Matching a wanted maximum zone-centre phonon frequency without LO shift across crystals of space group P3m1 that contain sulfur

Which of 9 crystals of space group P3m1 that contain sulfur has a maximum zone-centre phonon frequency without LO shift of 573.35 cm⁻¹, within 10.00 cm⁻¹? We calculate the maximum zone-centre phonon frequency without LO shift for one candidate at a time, with PET-OMAD-S in UPET 0.3.1.

Earlier work gives us the bulk modulus for all candidates. The table collects them.

```
candidate,bulk modulus (GPa)
Cd6Te3Se2S,45.4
Hg8SeS7,56.7
Ga2CS,89.5
Cd3Hg3SeS5,57.3
Al2CS,97.8
ZnHgSeS,58.2
ZnBeS2,84.5
In2CS,69.3
Zn5CdTe3S3,55.1
```

For crystals of space group P3m1 that contain sulfur, earlier results link the two properties: when the bulk modulus is higher, the maximum zone-centre phonon frequency without LO shift is mostly higher. We choose candidates with this in mind. The search begins with Hg8SeS7, at a maximum zone-centre phonon frequency without LO shift of 281.95 cm⁻¹. This is too low. So we pick a crystal with a higher bulk modulus: Ga2CS, with 89.5 GPa. It gives 615.33 cm⁻¹. The last two results give a linear estimate: a bulk modulus of about 85.4 GPa. We take ZnBeS2, at 84.5 GPa, as the nearest remaining candidate. It gives 569.06 cm⁻¹. This is the crystal we are looking for, so the search ends.